This part of the report searches for the biaxial strain in the (10-10) plane that gives Nb2CN (P-3m1) a volume per atom of 11.368 Å³, within 0.020 Å³, based on calculations with PET-OMat-S in UPET 0.3.1. Only the settings -0.75, 0, +0.75 and +1.5 % were available for the runs.

I started with a run at -0.75 %, which gives 11.037 Å³. It is known that stretching a crystal usually gives it more volume. As the current value was too low, this pointed towards 0 %, and that run returned 11.145 Å³. From a linear estimate based on the last two runs, the target should be reached at about +1.55 %. Running at the nearest available setting, +1.5 %, gives 11.355 Å³. As this falls within the allowed deviation from 11.368 Å³, the search stopped here, having taken three runs in total.